### A survey of crystals of space group F-43m for a target degree of spin polarisation near the Fermi level

There are 14 crystals of space group F-43m to choose from, and the aim is a degree of spin polarisation near the Fermi level of 79.3 %, within 3.0 %. Each candidate's degree of spin polarisation near the Fermi level is computed separately at the r2SCAN level in VASP. Structural relaxation had been carried out in advance with PBEsol. The mean atomic mass is already known for every candidate and is listed in the following table.

| candidate | mean atomic mass (u) |
|---|---|
| MnCoNi2 | 57.81 |
| ZnNiAuRh | 105.99 |
| YZrFe4 | 67.25 |
| CoNi2Pd | 70.68 |
| CoNiCuRu | 70.56 |
| KLaRuSnO6 | 49.38 |
| KLaHfRuO6 | 55.36 |
| CoNi2Ru | 69.35 |
| Co4WMo | 85.92 |
| MnFeCoGe | 60.59 |
| TiCuPbH6 | 36.07 |
| MnCoRuSi | 60.76 |
| YHfFe4 | 81.80 |
| Mn2CoGe | 60.36 |

Earlier results for crystals of space group F-43m show that those with a higher mean atomic mass mostly have a lower degree of spin polarisation near the Fermi level, and this guides the choice of candidate. The calculation for CoNi2Pd, the first candidate, yields 70.5 %. Being too low, the result points towards a lower mean atomic mass. The choice falls on YZrFe4 (67.25 u), which gives 28.9 %. The result for YZrFe4 has moved away from the target, contrary to the rule of thumb, so the mean atomic mass is evidently not all that matters. The search continues nonetheless. As the result falls short of the target, the next candidate should have a lower mean atomic mass. TiCuPbH6, with 36.07 u, yields 81.4 %. The target of 79.3 % is matched to within the tolerance, and the search among the crystals stops here.